Calculations with PBEsol, run in VASP 6.6.1, are used to find the biaxial strain in the (001) plane that gives CaMgHfGe2 (Cmmm) a mean nearest-neighbour distance of 2.6723 Å within 0.0030 Å. Runs can be carried out at the following settings only: -2, -1, 0, +1 and +2 %.

The search begins at 0 %, with a result of 2.7055 Å. As stretching a crystal usually moves its atoms apart, and the present result is too high, the setting -1 % lies on the appropriate side. Its run gives 2.6896 Å.

A linear estimate through the two latest runs gives about -2.1 %. The run at the nearest setting, -2 %, yields 2.6735 Å. This is within the tolerance, and the search ends here.